### Finding the pressure that gives BaTiO3 (P4mm) a chosen lattice parameter a

Our task is to find the pressure for which the lattice parameter a of BaTiO3 (P4mm) comes to 3.9679 Å, allowing a deviation of 0.0020 Å. The calculations are done with PBEsol in VASP 6.6.1. The calculations can only be run at the following settings: 0, 2, 4 and 8 GPa.

We begin at 4 GPa and obtain 3.9481 Å. The result so far is too low. Since pressure usually shortens the lattice parameters, the next setting should lie on the side that corrects this, so we ran 0 GPa, which gave 3.9676 Å. The value is within the tolerance, which completes the search after two runs.